## Thickness of a film with (010) faces as a route to a target electron affinity in Ag2S (Cmcm)

The question is at which thickness of a film with (010) faces the electron affinity of Ag2S (Cmcm) reaches 3.81 eV, within 0.03 eV. Calculations with PBE in GPAW answer it. Calculations are available only at 3.7, 7.4, 11.1 and 14.8 Å, so the answer must be chosen from these settings.

At 11.1 Å, the starting point, the result is 4.13 eV.

The value is too high so far, and the direction of change is not yet known, so 3.7 Å is tried next. The result is 3.64 eV.

The next run is placed at 7.4 Å, between 3.7 Å and 11.1 Å, whose results lie on either side of the target. It gives 3.80 eV.

The target of 3.81 eV is thereby reached within the tolerance, after three runs in total.